**Reaching a target work function in NbN (WC type) by adjusting the thickness of a film with (11-20) faces**

The target is a work function of 4.133 eV for NbN (WC type), with a tolerance of 0.007 eV. Runs with PBE in CP2K are made at different values of the thickness of a film with (11-20) faces until it is met. Before these calculations, all structures had been relaxed with PBEsol. No settings other than 4.4, 5.9, 7.3 and 8.8 Å can be run.

The first setting tried is 4.4 Å. It gives 3.866 eV. The first run used an extreme setting, and its value was too low. Only settings on one side therefore remain. The next run uses 5.9 Å. It gives 4.063 eV.

The last change brought the value closer without reaching the target. A further step to 7.3 Å gives 4.111 eV. The direction was correct, but the step was too short. The search continues at 8.8 Å, which yields 4.129 eV. The target of 4.133 eV is thus met within the tolerance. The search ends after four runs.